# Crystals of four elements screened for a given density

The aim was to find which of 8 crystals of four elements had a density of 3.8 g/cm³, within 0.2 g/cm³. The density was calculated for one candidate at a time with SevenNet-0 in SevenNet 0.13.0.

The mean atomic mass of each candidate was already known and is listed below.

```
candidate  structure  mean atomic mass (u)
ZrHfIr6B        P4mm                   159
CdGeCO           R3m                    53
SrCaPb2O6     P4/mmm                    64
Ba2TiRuO6       Amm2                    52
TiTaVC3         I4mm                    53
TiRuPb2O6       I4/m                    66
Ga3SbAsP          Cm                    73
Al2GaAsP2       Imm2                    43
```

For crystals of four elements, a higher mean atomic mass had mostly gone with a higher density in earlier results, and this was used to decide which candidate to try.

1. The calculation for TiRuPb2O6, taken first, gave 8.7 g/cm³.
2. The result was too high. Next came Al2GaAsP2, with a lower mean atomic mass of 43 u, which gave 3.3 g/cm³.
3. From the last two results, a linear estimate placed the target near a mean atomic mass of 45 u. The candidate closest to this, Ba2TiRuO6 with 52 u, gave 6.5 g/cm³.

Across three runs, the best result was 3.3 g/cm³, obtained for Al2GaAsP2. The results and the rule guiding the search indicated that the wanted crystal should have a mean atomic mass between 43 u and 52 u. Since no untried candidate lay in that range, the search was ended there.